VFeSb (half-Heusler): setting the Debye temperature by means of share of Sb replaced by Bi

At which share of Sb replaced by Bi does VFeSb (half-Heusler) attain a Debye temperature of 243.04 K, within a tolerance of 7.00 K? Calculations with r2SCAN in the unnamed code are used to answer this. The set of admissible settings is restricted to 0, 25, 50, 75 and 100 %.

At 50 %, the starting point, the calculation returns 306.91 K. As the value is too high and its dependence on the setting is not yet known, the next run is made at 100 %, with the result 239.52 K. The result matches the target within the tolerance, and the workflow stops after two runs.